The aim was to find the biaxial strain in the (100) plane that brings the volume per atom of ZrHf2TiSi4 (Pm) to 15.976 Å³, within 0.040 Å³. I calculated it with PET-OMAD-S in UPET. The answer has to come from runs at -1.5, -0.75, 0, +0.75 and +1.5 %, as I cannot run at any other setting.

At 0 %, the first run gives 16.350 Å³. The current value is too high. From physics, stretching a crystal usually gives it more volume. The next setting is therefore −1.5 %, and there the value is 15.995 Å³. I accepted this value, since it lies within the tolerance, and made no further runs.